### Crystals that contain cadmium screened by band gap

Among 11 crystals that contain cadmium, one with a band gap of 0.47 eV, within 0.06 eV, was sought. Each candidate was calculated in turn with LDA in Quantum ESPRESSO 7.5. The structures used here had first been relaxed with r2SCAN. Known values of mean atomic mass for the candidates are listed below.

| candidate | mean atomic mass (u) |
|---|---|
| GaCd2AgSe3S (Cm) | 84 |
| CdPbSeS (P3m1) | 108 |
| Cd2TeS (R3m) | 96 |
| Zn2CdHg3Se6 (P3m1) | 110 |
| Mg2CdSeS2 (Cmc2_1) | 51 |
| CdPt3 (Cu3Au type) | 174 |
| Zn3Cd5Se4S4 (Cm) | 75 |
| ZnCdO2 (R3m) | 52 |
| Be3CdSeS3 (Amm2) | 39 |
| Li2CdPb (P-6m2) | 83 |
| Cd2SeS (Cm) | 84 |

The choice of the next candidate was guided by earlier results for crystals that contain cadmium: in these, a higher mean atomic mass was mostly found together with a smaller band gap.

1. The first calculation, for Be3CdSeS3, gave a band gap of 1.49 eV.
2. To bring the value down, a higher mean atomic mass was needed. Cd2TeS, with a mean atomic mass of 96 u, came next and gave 0.00 eV.
3. A linear estimate from the last two results placed the target near a mean atomic mass of 78 u. The closest remaining candidate was Zn3Cd5Se4S4, at 75 u, which gave 0.49 eV.

This was the crystal that had been looked for, and the search ended after three runs.